The search described below seeks the pressure at which CaClF (P4/nmm) has a volume per atom of 16.7 Å³, within 0.1 Å³, with every run done with PBEsol in VASP. Runs are available at 0, 2.5, 5 and 10 GPa and at no other settings, which means the setting in question can only be one of these.

The first run, at 10 GPa, gives 14.8 Å³. It is known that pressure lowers the volume per atom. With the current value too low, this pointed the search toward 5 GPa, and the run there gave 15.6 Å³. A straight line through the last two runs reaches the target at about −1.9 GPa, so the nearest available setting, 0 GPa, is taken next and gives 16.7 Å³. The result is within the tolerance of the target, which concludes the search.